# Data for crystals that contain chlorine: locating a given minimum direct gap

A minimum direct gap of 4.1 eV, to within 0.1 eV, is sought among 11 crystals that contain chlorine. Each candidate in turn is calculated with r2SCAN in VASP 6.6.1. Each structure had first been relaxed with PBE.

The search is guided by the mean atomic mass, known for all candidates and given below.

```
candidate            mean atomic mass (u)
Na2BrCl (P4/mmm)                       40
CsRbZrCl6 (F-43m)                      58
CsPbI2Cl (Pmmm)                       126
K2HCl (R-3m)                           29
Tl2HCl (P4/mbm)                       111
Cs2Sn2I3Cl3 (P-4m2)                    99
LuY2ClO4 (P4/mmm)                      57
CaPb2Cl6 (I4/mmm)                      74
Cs4BiSbCl12 (P-3m1)                    72
Cu5Br4Cl (I4/mmm)                      67
Cs2SnCl6 (Fm-3m)                       66
```

For crystals that contain chlorine, previous results indicate that the mean atomic mass and the minimum direct gap tend to move in opposite directions, a higher mean atomic mass mostly accompanying a smaller minimum direct gap. The next candidate is chosen with this in mind. The search starts with CsPbI2Cl, which gives 2.8 eV. This is too low, so the next candidate has a lower mean atomic mass: Cs2Sn2I3Cl3, with 99 u. It gives 0.9 eV. With Cs2Sn2I3Cl3 the result moves the wrong way, so the mean atomic mass is only a rough guide. The search continues from here. Since the result falls short of the target, K2HCl is chosen next for its lower mean atomic mass of 29 u. Its value is 4.6 eV. On a straight line through the two latest results, the target corresponds to a mean atomic mass of about 38 u. Among the remaining candidates Na2BrCl is nearest, with 40 u. Its value is 4.2 eV. This is the crystal sought, as its value is close enough to 4.1 eV.